There are 8 crystals of space group Pmmn to choose from. We want one whose Young's modulus is 185.16 GPa, within 10.00 GPa, and we calculate one candidate at a time with PBEsol in VASP. Earlier calculations give the mean nearest-neighbour distance of each candidate. The table below lists these values.

| candidate | mean nearest-neighbour distance (Å) |
|---|---|
| AlAg | 2.698 |
| ScAlN2 | 2.074 |
| CuIr | 2.578 |
| Na4SeS | 2.832 |
| Zr2CN | 2.292 |
| PdSi | 2.494 |
| RuC2 | 1.687 |
| InPtSn | 2.754 |

Among crystals of space group Pmmn, a larger mean nearest-neighbour distance has mostly gone with a lower Young's modulus in earlier results. This helps us decide which candidate to try.

The first candidate is InPtSn, which gives 93.23 GPa. That is too low, so next we pick a crystal with a smaller mean nearest-neighbour distance: PdSi, at 2.494 Å. It gives 145.69 GPa. Following the straight line through the last two results leads to a mean nearest-neighbour distance near 2.298 Å. The best match left is Zr2CN, at 2.292 Å. Its value is 439.53 GPa. The search ends here without a match. Judging by the results so far and the rule that guided the search, the wanted crystal should have a mean nearest-neighbour distance between 2.292 Å and 2.494 Å. None of the untried candidates falls in that range. The closest result came from PdSi, at 145.69 GPa.